## Finding the biaxial strain in the (111) plane that gave C (diamond) a set band gap

Goal: a band gap of 4.086 eV (within 0.008 eV) for C (diamond), to be reached by adjusting the biaxial strain in the (111) plane. All runs used r2SCAN-L in VASP 6.6.1. Settings available for the runs: -2.4, -1.2, 0, +1.2 and +2.4 %. Nothing in between could be run.

The series began at -2.4 %, with a result of 4.257 eV.
The first run had used a setting at one end of the range, and its result was too high. Only settings on one side were left, so -1.2 % came next. It gave 4.253 eV.
The change went toward the target but did not reach it. A run further on, at 0 %, gave 4.221 eV.
Since the last step had not gone far enough, the next run went further, to +1.2 %, and gave 4.155 eV.
The last two results, joined by a straight line, put the target near +2.5 %. The next run was at +2.4 %, the closest available, and gave 4.088 eV.
That met the target within the tolerance. The search was closed after five runs.

The runs were as follows, in the order they were done.

```
strain (%)  band gap (eV)
-2.4                4.257
-1.2                4.253
0                   4.221
1.2                 4.155
2.4                 4.088
```